For BeHgS2 (R3m), the aim is a band gap of 1.620 eV, within 0.020 eV. The question is what strain along [0001] under uniaxial stress gets there, and HSE06@PBE calculations in GPAW answer it. The atoms sit where a prior relaxation with PBEsol placed them. Not every setting is open to calculation. Runs can be carried out at 0, +1.2, +2.4 and +3.6 % only.

A first calculation is made at 0 %. It returns 1.874 eV.

With the first run at a limit of the range and its value too high, the remaining candidates all lie on one side. Trying +2.4 % next gives 1.617 eV.

This run at +2.4 % gives 1.617 eV, close enough to 1.620 eV. The search took two runs.